To find out which strain along [100] under uniaxial stress gives CsPbBr2Cl (P4/mmm) a minimum direct gap of 1.73 eV, within 0.02 eV, we carry out a series of r2SCAN calculations in VASP. Before these calculations, all structures were relaxed with PBE. Calculations are available only at the following settings: -4.5, -3, -1.5 and 0 %.

The first run, at 0 %, gives 2.07 eV. Starting at the limit of the range, the first run gave too high a value. The remaining settings all lie on one side of it. Of these, -3 % comes next. Its run gives 1.87 eV. From a linear estimate based on the last two runs, the target should be reached near -5.1 %. The closest setting we can use is -4.5 %, and it yields 1.74 eV. This is within the tolerance, so the search ends here after three runs.